For Si7Ge4Sn3 (Cm), a mean nearest-neighbour distance of 2.484 Å is wanted, with a tolerance of 0.002 Å. The biaxial strain in the (010) plane is changed from run to run, and the mean nearest-neighbour distance is calculated each time with GFN1-xTB in tblite. It should be kept in mind that runs are possible at 0, +1.2, +2.4 and +3.6 % and at no other settings.

At +1.2 %, the first run gives 2.461 Å. The result obtained so far is too low. This can be corrected by using the fact that stretching a crystal usually moves its atoms apart. On that basis +3.6 % is chosen, giving 2.484 Å. The target is therefore met within the tolerance, and the search ends here after two runs.